Goal: the shear strain between [110] and [001] at which the band gap of GaAs (zinc blende) reaches 0.36 eV, within 0.01 eV. Calculations use LDA in GPAW 26.7.0. Calculations can be done for 0, +0.75, +1.5 and +2.25 % and for no other settings.

The first run is at 0 %. It gives 0.45 eV. Run one was at an extreme setting. The value was above the target. Only one direction is left to search. +0.75 % was tried next. Result: 0.42 eV. The last two points on a straight line give about +2.25 % for the target. The run goes to +2.25 %, the nearest option, and gives 0.36 eV. This is within the tolerance. The search ends here.